### MnCo (CsCl type): finding the strain along [001] under uniaxial stress that gives a chosen density

Which strain along [001] under uniaxial stress puts the density of MnCo (CsCl type) at 8.382 g/cm³, within 0.006 g/cm³? Calculations with PBEsol in GPAW settle it. Runs are only available at 0, +1.5, +3 and +4.5 %.

I started at 0 % and got 8.461 g/cm³.
Stretching a crystal usually lowers its density. With the current value too high, that points to +3 %, and the run there gives 8.379 g/cm³.
That is within the tolerance, so the search stops here.
For exactly 8.382 g/cm³, interpolation gives about +2.89 %.